The volume per atom was to come to 10.0 Å³, within 0.5 Å³, for one of 11 crystals that contain zirconium. The candidates were calculated singly with LDA in CP2K 2026.2.

The candidates, with their mean atomic mass as already known:

```
candidate           mean atomic mass (u)
ZrSnSe2S2 (Pm)                     72.00
Zr2TiO6 (P-3m1)                    36.26
ZrAl3 (I4/mmm)                     43.04
Zr2CuSb3 (P-4m2)                  101.88
ZrSnSe3S (P3m1)                    79.82
ZrTiNi2Ge2 (P-4m2)                 66.96
ZrGeO4 (Cmmm)                      37.98
ZrO2 (P4_2/mnm)                    41.07
Zr6Al2CO (C2/m)                    62.93
Zr3TiSe2O6 (Pm)                    47.96
ZrSn2Pb3O9 (Amm2)                  72.95
```

Earlier results for crystals that contain zirconium showed that those with a higher mean atomic mass mostly had a larger volume per atom. This guided the choice of candidates.

For ZrSnSe2S2, the first candidate, the volume per atom came out as 23.3 Å³. This was too high, so a crystal with a lower mean atomic mass came next: Zr2TiO6, whose mean atomic mass was 36.26 u. It gave 10.0 Å³. This one fell within the tolerance and was taken as the result of the search for 10.0 Å³.